Among 12 films with (11-20) faces, we seek one whose ionisation energy is 6.756 eV within 0.200 eV, calculating candidates one by one with PBE0@PBE in GPAW. The geometries used here are those obtained from an earlier relaxation with r2SCAN.

From earlier work, the band gap is available for each of the candidates, and is collected in the following table.

| candidate | crystal structure | film | band gap (eV) |
|---|---|---|---|
| MgBeSe2(11-20) | P3m1 | 11.6 Å | 4.59 |
| Cd2HgS3(11-20) | P3m1 | 6.2 Å | 2.99 |
| ZnCdTe2(11-20) | P3m1 | 4.4 Å | 3.90 |
| K4HgP2(11-20) | R-3m | 5.6 Å | 1.78 |
| Cs2PtC2(11-20) | P-3m1 | 11.5 Å | 2.27 |
| Mg3Se2S(11-20) | P3m1 | 6.2 Å | 4.38 |
| Cs2O(11-20) | R-3m | 12.4 Å | 2.75 |
| HfSiC2(11-20) | R3m | 9.9 Å | 2.19 |
| InAlSb2(11-20) | P3m1 | 6.7 Å | 1.71 |
| RbBrO3(11-20) | R3m | 6.1 Å | 6.85 |
| NaInSe2(11-20) | R-3m | 4.0 Å | 3.72 |
| Al4SbAs2P(11-20) | P3m1 | 10.2 Å | 2.33 |

The choice is guided by earlier results for films with (11-20) faces, in which the ionisation energy is mostly higher where the band gap is larger.

We begin with InAlSb2(11-20), which gives 5.643 eV.

To raise the result, a candidate with a larger band gap is needed, and Cs2O(11-20) (2.75 eV) is calculated next, giving 3.623 eV.

The calculation for Cs2O(11-20) runs counter to the rule of thumb and takes the result further from the target. Clearly, the band gap is not the whole story, and the search continues. The next candidate, MgBeSe2(11-20), has a larger band gap, namely 4.59 eV, since the last result was too low. Its value is 6.753 eV.

The result agrees with the target of 6.756 eV to within the tolerance, so this crystal is the one required.